For AlGaInSb3 (Imm2), the biaxial strain in the (100) plane required for a mean nearest-neighbour distance of 2.716 Å within 0.002 Å is located by successive PBE runs in VASP. Calculations are available only at the following settings: -2, -1, 0, +1 and +2 %.

The search starts at 0 %, giving 2.733 Å. The current value is too high. Since stretching a crystal usually moves its atoms apart, the next run uses −2 % and gives 2.702 Å. A linear fit to the two most recent results places the target near −1.1 %. At −1 %, the nearest setting available, the result is 2.717 Å. This lies within the tolerance, and the search ends.